Search over biaxial strain in the (0001) plane for a target mean nearest-neighbour distance of Na3I2Cl (P-3m1)

Using SevenNet-0 in SevenNet 0.13.0, I searched for the biaxial strain in the (0001) plane at which Na3I2Cl (P-3m1) has a mean nearest-neighbour distance of 3.07 Å, within 0.01 Å. I can only run the calculation at the following settings: -1.5, 0, +1.5 and +3 %.

A first calculation at 0 % gives 3.09 Å. So far the value is too high. Since stretching a crystal usually moves its atoms apart, I moved to -1.5 %, which gives 3.07 Å. With this result the search is finished, after two runs in total.